Using SevenNet with SevenNet-l3i5, the volume per atom is calculated for one candidate at a time, to find which of 12 crystals that contain zinc has a value of 10.7 Å³, within 0.6 Å³. Each candidate's mean atomic mass is known in advance and appears in the table below.

| candidate | structure | mean atomic mass (u) |
|---|---|---|
| Ca2ZnCdS4 | P4/mmm | 48 |
| ZnCuS2 | P-4m2 | 48 |
| Zn4TeSe3 | P3m1 | 78 |
| ZnNiB | Pmn2_1 | 45 |
| Zn3Cd2Te2S3 | R3m | 77 |
| MgZn2O3 | I4/mmm | 34 |
| ZnPt3 | Cu3Au type | 163 |
| Mg2ZnCdO4 | P4mm | 36 |
| MgZn2CdTe4 | Cm | 97 |
| ZnCu2GeSe4 | I-4 | 73 |
| MgZn4Cd3O8 | R-3m | 47 |
| ZnSnO2 | P3m1 | 54 |

Earlier results for crystals that contain zinc show that those with a higher mean atomic mass mostly also have a larger volume per atom. This was used to guide the choice of candidates.

The first candidate is Zn4TeSe3, and its volume per atom comes out as 25.2 Å³. This is too high, so the next candidate has a lower mean atomic mass: MgZn2O3, with 34 u. It gives 10.0 Å³. A straight line through the two latest results points to a mean atomic mass near 36 u. The remaining candidate closest to this is Mg2ZnCdO4 (36 u). The calculation yields 11.1 Å³. With this value inside the tolerance, this crystal is the one that was looked for.